Among 11 films with (110) faces, a crystal is sought whose electron affinity is 3.671 eV, within 0.100 eV. Each candidate is calculated in turn with PBE+D3(BJ), using GPAW. The structures used were those relaxed previously with PBEsol, a separate method. The table below lists the band gap for each candidate, taken from earlier calculations.

```json
[
  {"candidate": "ZnSe(110)", "crystal structure": "–", "film": "12 Å, Se at the surface", "band gap (eV)": 1.8},
  {"candidate": "AlCuTe2(110)", "crystal structure": "I-42d", "film": "8.5 Å", "band gap (eV)": 0.9},
  {"candidate": "GaSb(110)", "crystal structure": "zinc blende", "film": "8.6 Å", "band gap (eV)": 0.5},
  {"candidate": "K2SiF6(110)", "crystal structure": "Fm-3m", "film": "11.5 Å", "band gap (eV)": 6.9},
  {"candidate": "GaCuSe2(110)", "crystal structure": "I-42d", "film": "4.0 Å", "band gap (eV)": 1.9},
  {"candidate": "Mg2Si(110)", "crystal structure": "antifluorite", "film": "8.9 Å", "band gap (eV)": 0.5},
  {"candidate": "BeSe(110)", "crystal structure": "zinc blende", "film": "10.9 Å", "band gap (eV)": 2.3},
  {"candidate": "AlN(110)", "crystal structure": "rock salt", "film": "8.6 Å", "band gap (eV)": 1.1},
  {"candidate": "NaI(110)", "crystal structure": "rock salt", "film": "11.3 Å", "band gap (eV)": 3.2},
  {"candidate": "C(110)", "crystal structure": "diamond", "film": "7.5 Å, H-capped", "band gap (eV)": 2.2},
  {"candidate": "GeO2(110)", "crystal structure": "rutile", "film": "12.5 Å", "band gap (eV)": 1.4}
]
```

The choice is guided by earlier results for films with (110) faces: in these, a larger band gap mostly accompanies a smaller electron affinity.

Starting with AlCuTe2(110), the result is 4.140 eV.

The result exceeds the target, so the search turns to a larger band gap. With GeO2(110), whose band gap is 1.4 eV, the value is 6.398 eV.

Contrary to expectation, the result for GeO2(110) moved away from the target. This shows that the band gap alone is not decisive. The search proceeds. Since the result is too high, NaI(110) is chosen next for its larger band gap of 3.2 eV. The result is 2.336 eV.

From a straight line through the last two points, a band gap of about 2.6 eV is expected to meet the target. BeSe(110) comes closest at 2.3 eV and gives 3.593 eV.

The crystal therefore meets the requirement, and the search stops after four runs.